To find which of 11 crystals that contain fluorine comes within 0.2 eV of a minimum direct gap of 4.1 eV, I ran WC in Elk for one candidate at a time. These values rest on structures relaxed with r2SCAN.

For every candidate, the mean atomic mass is known in advance:

\begin{tabular}{lrr}
\hline
candidate & structure & mean atomic mass (u) \\
\hline
KMgF3 & cubic perovskite & 24.1 \\
BiOF & P4/nmm & 81.3 \\
NaF & rock salt & 21.0 \\
BaF2 & P-62m & 58.4 \\
SrF2 & P-62m & 41.9 \\
BiF3 & Fm-3m & 66.5 \\
InF3 & ReO3 type & 43.0 \\
CaF2 & P-62m & 26.0 \\
SbF3 & Fm-3m & 44.7 \\
CsMgF3 & cubic perovskite & 42.8 \\
AsF3 & Fm-3m & 33.0 \\
\hline
\end{tabular}

Among crystals that contain fluorine, a higher mean atomic mass has mostly gone with a smaller minimum direct gap in earlier results. That guided the choice here.

1. The first candidate is BiOF, with a minimum direct gap of 3.1 eV.
2. The value is too low, so a lower mean atomic mass is needed. BaF2, at 58.4 u, gives 6.3 eV.
3. Above the target. BiF3 has a higher mean atomic mass, 66.5 u, and gives 4.2 eV.

So this crystal is the one that was wanted, and no further candidates need to be checked.